Screening crystals of space group P2_12_12 by band gap

Among 10 crystals of space group P2_12_12, the aim was to find one whose band gap is 4.3 eV, give or take 0.1 eV. Each candidate was calculated in turn with PBE, using VASP 6.6.1. Here are the formation energies of the candidates, as known from previous calculations:

```
candidate,formation energy (eV/atom)
HfSnO4,-2.5751
ZrGeO4,-2.4319
ZrSiO4,-2.8291
ZrTiS4,-1.2920
FeRuSb4,-0.1198
ZrHfO4,-3.4911
LuSbO4,-2.3011
ZrTiO4,-3.2091
GeSnO4,-1.5583
WMoC,-0.1333
```

Past results for crystals of space group P2_12_12 show the formation energy and band gap moving in opposite directions for the most part, with a higher formation energy generally meaning a smaller band gap. That shaped the order of the search.

The search began with HfSnO4, giving 2.8 eV.

Being below the target, this pointed towards a lower formation energy, so I took ZrHfO4 next, with a formation energy of -3.4911 eV/atom, and got 4.3 eV.

So this is the crystal in question, and the search ended after two runs.